**Dependence of the volume per atom of TiSi2O6 (C222) on biaxial strain in the (001) plane**

This section locates, by PBE calculations in Quantum ESPRESSO, the biaxial strain in the (001) plane for which the volume per atom of TiSi2O6 (C222) equals 15.725 Å³ within 0.020 Å³. Calculations are available only at -3, -2, -1 and 0 %.

A first run at 0 % returns 15.983 Å³. The value so far is too high. Since stretching a crystal usually gives it more volume, the next run used -2 %, which gave 15.725 Å³. With this, the search for 15.725 Å³ is complete after two runs.